The question was at which biaxial strain in the (11-20) plane the minimum optical phonon frequency of LiNbO2 (P6_3/mmc) would reach 79 cm⁻¹, within 1 cm⁻¹, and we answered it with PBEsol calculations in VASP. Only the settings -2, -1, 0, +1 and +2 % are admissible for the calculations.

Our first try was at -1 %, which came out at 74 cm⁻¹. The value was below the target, but a single point did not show the direction, so we tried +1 % next and got 64 cm⁻¹. Joining the last two results with a straight line pointed to about -2.0 % for the target. The run at -2 %, the nearest available setting, gave 78 cm⁻¹. That fell inside the tolerance, and we were done after three runs.